## Screening crystals that contain indium for a chosen bulk modulus

Which of 12 crystals that contain indium has a bulk modulus of 113 GPa, within 4 GPa? We calculate the bulk modulus one candidate at a time with MACE-MPA-0 in MACE 0.3.16.

Earlier calculations give the mean nearest-neighbour distance of each candidate. They are listed below.

```
candidate    structure  mean nearest-neighbour distance (Å)
V2InN         P6_3/mmc                               2.2238
Ga2In2SiO8        C2/m                               1.8672
AlGaIn2Sb4        Amm2                               2.7370
Ga2InSb3        C222_1                               2.7168
AlGa2InSb4          Pm                               2.6998
In2AsO5            P-1                               1.8949
In4SbAsN2         P3m1                               2.3724
Al2GaIn4Sb7        R3m                               2.7553
La3In4I         I4/mcm                               3.0989
InAg5            P-62m                               2.9725
In2SbAs         P4/nmm                               2.8397
TiIn3O6             R3                               2.0759
```

Earlier results for crystals that contain indium show that a larger mean nearest-neighbour distance mostly goes with a lower bulk modulus. This guides the choice.

We start with InAg5, which gives 70 GPa.

The value is below the target. We move to a smaller mean nearest-neighbour distance and try In4SbAsN2 (2.3724 Å), which gives 58 GPa.

In4SbAsN2 does not follow the rule of thumb and lands further off. The mean nearest-neighbour distance is not the whole story. We go on. Since the result is too low, the next candidate has a smaller mean nearest-neighbour distance: Ga2In2SiO8, at 1.8672 Å, giving 143 GPa.

Fitting a straight line to the last two results points to about 2.0455 Å in mean nearest-neighbour distance. Among those left, TiIn3O6 is nearest with 2.0759 Å. Its result is 143 GPa.

Too high. Next is V2InN, whose mean nearest-neighbour distance is larger, at 2.2238 Å. The result is 111 GPa.

This is the crystal we wanted. We stop here.